The question is at which pressure the volume per atom of SrCl2 (fluorite) reaches 26.62 Å³, within 0.06 Å³. Calculations with PET-OMAD-S in UPET answer it. Runs are available only at the following settings: 0, 0.5, 1 and 1.5 GPa.

The search starts at 0 GPa. The value there is 27.47 Å³. The result up to now is too high. The relevant fact is that pressure lowers the volume per atom. This points toward 0.5 GPa. At 0.5 GPa the value is 27.10 Å³. By a linear estimate, the target lies near 1.15 GPa. The next run uses 1 GPa, which is nearest. It gives 26.76 Å³. More of the same change is needed. At 1.5 GPa the value is 26.45 Å³. Between 1 GPa and 1.5 GPa there is no further setting. Their results enclose the target of 26.62 Å³. Each misses the tolerance. The best available result is 26.76 Å³, from 1 GPa. Interpolating linearly gives about 1.23 GPa for the target.

Every run is listed in the table that follows. The rows keep the order in which the runs were made.

\begin{tabular}{lr}
\hline
pressure (GPa) & volume per atom (Å³) \\
\hline
0 & 27.47 \\
0.5 & 27.10 \\
1 & 26.76 \\
1.5 & 26.45 \\
\hline
\end{tabular}